The aim is to find the pressure at which AlGa2InSb4 (Cm) has a density of 5.377 g/cm³, within 0.030 g/cm³. Each run is a PET-OMat-S calculation in UPET 0.3.1. No settings other than 0, 1.5, 3, 4.5 and 6 GPa can be run.

A first calculation at 1.5 GPa yields 5.206 g/cm³.
Value too low. The correction follows from the fact that pressure raises the density, so 4.5 GPa is run next and gives 5.491 g/cm³.
From the last two runs, a linear estimate gives roughly 3.3 GPa. The closest setting that can be used is 3 GPa. It yields 5.356 g/cm³.
This matches the target within tolerance. Three runs in total.